At which strain along [001] under uniaxial stress does the mean nearest-neighbour distance of ZnCdHg2Te4 (Pmm2) come to 2.7703 Å, within 0.0005 Å? This question is answered here with rev-vdW-DF2 calculations in CP2K. Only the settings -2.4, -1.2, 0, +1.2 and +2.4 % were available for the runs.

The first run, at 0 %, gives 2.7727 Å. Physics gives a clear hint here: stretching a crystal usually moves its atoms apart. With the value too high, the next setting to try was −1.2 %, and it produced 2.7706 Å. This meets the target of 2.7703 Å within the tolerance, which brought the search to an end.